The aim here is to find the strain along [0001] under uniaxial stress at which MgCd5Te3Se3 (P3m1) attains a mean nearest-neighbour distance of 2.6956 Å, to within 0.0005 Å. The answer comes from calculations with PBEsol, run in VASP. Calculations are available only at the following settings: -1, -0.5, 0, +0.5 and +1 %.

Starting at +1 % gives a value of 2.7002 Å. It is well established that stretching a crystal usually moves its atoms apart. As the current result was too high, the setting 0 % was the sensible next choice, and it returned 2.6954 Å. The value is acceptably close to 2.6956 Å, and no further runs are required.